The aim is to find the pressure at which TaAl2Ni (I4/mmm) has a volume per atom of 14.06 Å³, to within 0.03 Å³. I use PBEsol in GPAW 26.7.0. The settings I can compute are limited to 0, 1.5, 3, 4.5 and 6 GPa.

I start at 0 GPa and obtain 14.47 Å³. The value so far is too high. Since pressure lowers the volume per atom, I moved to 3 GPa, which gives 14.20 Å³.

A linear estimate from the two latest runs gives about 4.6 GPa. The closest setting I can use is 4.5 GPa. It gives 14.08 Å³. 4.5 GPa gives 14.08 Å³, which is close enough to 14.06 Å³. That completes the search in three runs.